Adjusting share of Na replaced by Rb to reach a chosen volume per atom in NaBr (rock salt)

Calculations with PET-OMAD-S in UPET were used to find the share of Na replaced by Rb that brought the volume per atom of NaBr (rock salt) to 30.472 Å³, within 0.700 Å³. We could run the calculations at 0, 25, 50, 75 and 100 %, and at no other settings.

A first calculation at 100 % gave 40.086 Å³. The result of the first run, made at an end of the range of settings, was too high. That left only the settings on one side. 75 % was tried next and gave 37.434 Å³. A straight line through the last two runs reached the target at about 9 %. The nearest available setting was 0 %, which gave 26.113 Å³. The last two results, joined by a straight line, put the target near 29 %. The next run was at 25 %, the closest available, and gave 30.872 Å³. The search ended here, since the result was inside the tolerance. Total: four runs.